Here 11 crystals of space group C2/m are searched for a band gap of 2.274 eV, within 0.200 eV. HSE06@PBE runs in GPAW take them one after another. All crystals were relaxed with r2SCAN first. Each candidate comes with a known mean atomic mass, as follows:

| candidate | mean atomic mass (u) |
|---|---|
| Sn2OF5 | 44 |
| Li3Al2GaO6 | 20 |
| Cd3Pb9Te6Se4S2 | 139 |
| CdSbS2Br | 76 |
| Y2Ge2O7 | 40 |
| Hf3SnO8 | 65 |
| HfSi3S8 | 43 |
| K5Br2Cl3 | 46 |
| K2WO4 | 47 |
| InCdS2Br | 74 |
| Si3GeO8 | 24 |

Earlier results for crystals of space group C2/m show that a higher mean atomic mass mostly goes with a smaller band gap. This guides the choice. Starting with Y2Ge2O7 gives 5.894 eV. The last result is above the target, so the search moves to a higher mean atomic mass. CdSbS2Br, with 76 u, gives 2.268 eV. Done in two runs: this crystal is the one that was looked for.